The target is a maximum zone-centre phonon frequency without LO shift of 308 cm⁻¹, within 10 cm⁻¹, among 10 crystals of two elements. Each candidate is calculated in turn with revPBE, using Quantum ESPRESSO 7.5.

From earlier calculations, the mean nearest-neighbour distance of every candidate is already known:

| candidate | structure | mean nearest-neighbour distance (Å) |
|---|---|---|
| ZrN | rock salt | 2.3041 |
| LaBi | rock salt | 3.3498 |
| InAs | zinc blende | 2.6993 |
| ScN | rock salt | 2.2655 |
| YBi | rock salt | 3.1853 |
| AlN | wurtzite | 1.9091 |
| AlPd | CsCl type | 2.6761 |
| HfC | rock salt | 2.3343 |
| MgAu | CsCl type | 2.8850 |
| Zr3Hf | Cu3Au type | 3.2140 |

In earlier results for crystals of two elements, crystals whose mean nearest-neighbour distance is larger mostly had a lower maximum zone-centre phonon frequency without LO shift. The search follows this rule within the family.

Starting with YBi gives 133 cm⁻¹.

The value is below the target. A candidate with a smaller mean nearest-neighbour distance, InAs at 2.6993 Å, gives 194 cm⁻¹.

Since the result falls short of the target, HfC follows, its mean nearest-neighbour distance being smaller at 2.3343 Å. The result is 417 cm⁻¹.

On a straight line through the previous two results, the target falls at a mean nearest-neighbour distance of about 2.5127 Å. Next is AlPd (2.6761 Å), giving 220 cm⁻¹.

Results so far, together with the search rule, put the mean nearest-neighbour distance of the sought crystal between 2.3343 Å and 2.6761 Å. Among the untried candidates, none lies in this range, so the search stops here after four runs. The closest value, 220 cm⁻¹, was that of AlPd.